To find the pressure that brings the density of states near the Fermi level of Ta (bcc) to 1.24 states/eV per atom, within a tolerance of 0.01 states/eV per atom, a sequence of PBE calculations was run with GPAW. In practice this question can only be addressed at 0, 5, 10 and 20 GPa, since these are the only settings at which runs are possible.

A calculation at 0 GPa provides the starting value of 1.35 states/eV per atom. A value that is too high at the very end of the range leaves only the settings on one side to be tried, and the search accordingly moved to 10 GPa, where the result was 1.29 states/eV per atom. Linear estimation from the two most recent results places the target near 18.3 GPa. The closest setting on offer is 20 GPa, where the result is 1.23 states/eV per atom. This value is within the tolerance of the target, so no further runs were needed, and the search was complete after three runs.